### Searching crystals of space group P6_3/mmc for a given density

Task: search 13 crystals of space group P6_3/mmc for a density of 6.99 g/cm³ within 0.10 g/cm³, running MACE-MPA-0 in MACE for one candidate at a time.

The mean atomic mass of each candidate is already known:

| candidate | mean atomic mass (u) |
|---|---|
| Sb2CS | 71.90 |
| CoNiSi | 48.57 |
| SrAuAs | 119.84 |
| SrPdAs | 89.65 |
| Zn4AlInO7 | 39.64 |
| Nb2Al | 70.93 |
| Zr2Al3C4 | 34.60 |
| VBeN2 | 21.99 |
| LuYO3 | 62.37 |
| TiCuSb | 77.72 |
| Ba3SrNb2O9 | 55.29 |
| Mn3W2Si | 93.43 |
| TiGe | 60.25 |

Use the trend found earlier for crystals of space group P6_3/mmc: a higher mean atomic mass mostly means a higher density.

Candidate 1 is SrAuAs, which gives 7.83 g/cm³. This is too high, so a crystal with a lower mean atomic mass comes next: Mn3W2Si, with a mean atomic mass of 93.43 u. It gives 12.49 g/cm³. With Mn3W2Si, the result departs from the target despite the rule of thumb. Mean atomic mass is therefore not everything, and we proceed. To bring the value down, we choose a lower mean atomic mass. VBeN2 has 21.99 u and gives 4.82 g/cm³. A straight line through the last two results puts the target at a mean atomic mass of about 42.20 u. Of the crystals left, Zn4AlInO7 comes nearest (39.64 u), and it gives 5.48 g/cm³. Linear estimate from the last two results: a mean atomic mass of about 80.02 u. The closest remaining candidate is TiCuSb, at 77.72 u. It gives 7.71 g/cm³. By a straight line through the last two points, the target needs a mean atomic mass near 65.43 u. LuYO3, with 62.37 u, is closest among the rest and yields 7.00 g/cm³. Its value matches 6.99 g/cm³ within the tolerance, so this is the crystal looked for.